Among 16 crystals that contain tellurium, the one with a volume per atom of 28.686 Å³, within 0.500 Å³, was sought. The volume per atom was calculated for one candidate at a time at the r2SCAN level with GPAW. Values of the mean atomic mass, available for all candidates beforehand, are collected below.

| candidate | mean atomic mass (u) |
|---|---|
| CdTe (zinc blende) | 120.0 |
| InTe (I4/mcm) | 121.2 |
| Al2CuAgTe4 (I-42m) | 92.0 |
| Cu2HgSnTe4 (Ama2) | 119.6 |
| BeHg2Te3 (P3m1) | 132.2 |
| ZnPb3Te4 (Cmmm) | 149.7 |
| Sn8Pb2Te8SeS (Cmmm) | 124.8 |
| Zn4TeS3 (Amm2) | 60.7 |
| MgZnTeSe (Pmm2) | 74.1 |
| AlTe (rock salt) | 77.3 |
| GaIn3Te2S2 (F222) | 91.7 |
| BeGeTeC (I2_12_12_1) | 55.3 |
| LiTaTe2 (P6_3/mmc) | 110.8 |
| ScCuTe2 (P3m1) | 90.9 |
| Ga2GeTe2Se2 (I-4m2) | 89.3 |
| Mg2ZnAl3Sb3Te3 (Cm) | 78.6 |

Among crystals that contain tellurium, a higher mean atomic mass has been found in earlier results to go mostly with a larger volume per atom, and the selection was guided accordingly.

1. A value of 31.043 Å³ was obtained for the first candidate, BeHg2Te3.
2. Since the value exceeded the target, Cu2HgSnTe4, with a lower mean atomic mass of 119.6 u, was calculated next, yielding 30.207 Å³.
3. Fitting a straight line to the last two results pointed to a mean atomic mass of about 96.7 u. Next was Al2CuAgTe4, with 92.0 u, the nearest available. Result: 28.912 Å³.

This crystal matches the target of 28.686 Å³ within the tolerance and was accordingly taken as the result of the search.